The task is to find, among 12 crystals that contain silver, a crystal with a mean nearest-neighbour distance of 2.51 Å, to within 0.04 Å. Each candidate is calculated separately with r2SCAN in VASP 6.6.1. The mean atomic mass is already known for every candidate. It is listed below.

```
candidate             mean atomic mass (u)
LuAg (CsCl type)                    141.42
MgInAg2 (Heusler)                    88.72
GaAgC (half-Heusler)                 63.20
GaAgO2 (P6_3/mmc)                    52.40
AlAgTeS (Pmm2)                       73.63
GaCd2AgO4 (I-42m)                    58.30
NaAgCO3 (P6_3/mmc)                   31.81
LaMg2Ag (Heusler)                    73.85
Ag2HgSnTe2S2 (Fmm2)                 106.80
Cu4Ag (C2/m)                         72.41
AgI (wurtzite)                      117.39
CdAg2SnTe2Se2 (Ama2)                107.50
```

We can make use of earlier results for crystals that contain silver. In those, the mean atomic mass and the mean nearest-neighbour distance mostly rise together, so a higher mean atomic mass points to a larger mean nearest-neighbour distance.

1. First in line is NaAgCO3. The calculated mean nearest-neighbour distance is 1.68 Å.
2. The result falls short of the target. So we look for a higher mean atomic mass and take MgInAg2, with 88.72 u. Its result is 2.90 Å.
3. Drawing a straight line through the last two results, we expect the target near a mean atomic mass of 70.53 u. The closest remaining candidate is Cu4Ag at 72.41 u, and it gives 2.52 Å.

That value is near enough to the target, and we stop here with this crystal.